We look for the thickness of a film with (010) faces that brings the ionisation energy of InAgS2 (Pna2_1) to 6.04 eV (tolerance 0.01 eV), calculating with SCAN in VASP. Structure relaxation was done earlier, with r2SCAN. Runs are restricted to 4.1, 8.2, 12.3 and 16.3 Å, and no other settings can be requested.

At 4.1 Å, the calculation gives 6.19 eV. 8.2 Å is tried next and gives 6.10 eV. It was the only direction left, because the first run used an extreme setting and its value was too high.

Not far enough yet. Going further, to 12.3 Å, gives 6.05 eV. That is close enough to the target of 6.04 eV, and no further runs are needed.